**On the biaxial strain in the (11-20) plane required for a chosen mean nearest-neighbour distance in Ag5Pb2O6 (P-31m)**

The aim is to find the biaxial strain in the (11-20) plane that brings the mean nearest-neighbour distance of Ag5Pb2O6 (P-31m) to 2.1700 Å with a tolerance of 0.0008 Å. Calculations are carried out at the PET-OMat-S level in UPET. The search is restricted to the discrete settings -1.5, -1, -0.5 and 0 %.

An initial run at 0 % yields 2.1859 Å. The present value is too high. Because stretching a crystal usually moves its atoms apart, the appropriate next setting is −1 %, and this yields 2.1757 Å.

A linear estimate from the two latest runs gives approximately −1.56 %. Running at the nearest available setting, −1.5 %, yields 2.1705 Å. This value meets the target within the tolerance, and no further calculations are required.